# Adjusting share of P replaced by N to reach a chosen density in AlGa4P5 (Imm2)

The task was to determine at which share of P replaced by N AlGa4P5 (Imm2) has a density of 4.89 g/cm³ to within 0.08 g/cm³. I answered it with PBEsol runs in VASP. I can only run calculations at the following settings: 0, 20, 60, 80 and 100 %.

At 80 %, the first result was 5.14 g/cm³. With the value too high and only one run done, I chose 100 % as a probe. It gave 5.58 g/cm³.

From a straight line through the last two runs I expected the target near 69 %. The run at 60 %, the nearest setting, gave 4.75 g/cm³. This search stops without a setting that meets the tolerance. The target of 4.89 g/cm³ falls between the results of the adjacent settings 60 % and 80 %, and neither is close enough. The best available is 60 %, which gave 4.75 g/cm³. A linear estimate between them places the target at about 67 %.